The question was which biaxial strain in the (0001) plane gave WS2 (P6_3/mmc) a maximum zone-centre phonon frequency without LO shift of 426 cm⁻¹, within 1 cm⁻¹. It was answered with calculations using GFN1-xTB in tblite 0.8.0. Runs were possible only at the following settings: 0, +1.2, +2.4 and +3.6 %.

At 0 %, the first run gave 450 cm⁻¹. A value that was too high came from the first run, which had used the setting at the end of the range. The search therefore continued with +2.4 % on the only side left, and this run gave 435 cm⁻¹. A straight line through the last two runs reached the target at about +3.8 %. The nearest setting available was +3.6 %, which gave 427 cm⁻¹. With the result within the tolerance around the target of 426 cm⁻¹, the search was complete after three runs.